## Search among crystals of space group P4/nmm for a wanted Debye temperature

The question was which of 9 crystals of space group P4/nmm would give a Debye temperature of 169.23 K, with a tolerance of 10.00 K. Candidates were calculated one after the other with PBEsol in VASP. Before the search began, we collected the mean nearest-neighbour distance of each candidate from earlier calculations, as shown in the table.

```
candidate,mean nearest-neighbour distance (Å)
Na2ScH4ClO4,1.407
CaClF,2.536
BaICl,3.232
LiAlSi,2.580
CaMgSi,2.856
CaHF,2.339
RbMnSb,3.000
KMnSb,2.957
NaMnAs,2.664
```

We used a trend seen in earlier results for crystals of space group P4/nmm: a larger mean nearest-neighbour distance mostly went with a lower Debye temperature.

The search began with CaMgSi. Its Debye temperature was calculated as 470.23 K. That was too high, so a crystal with a larger mean nearest-neighbour distance came next: RbMnSb, whose mean nearest-neighbour distance was 3.000 Å. It gave 178.27 K. This was the crystal we had been looking for, and the search ended there.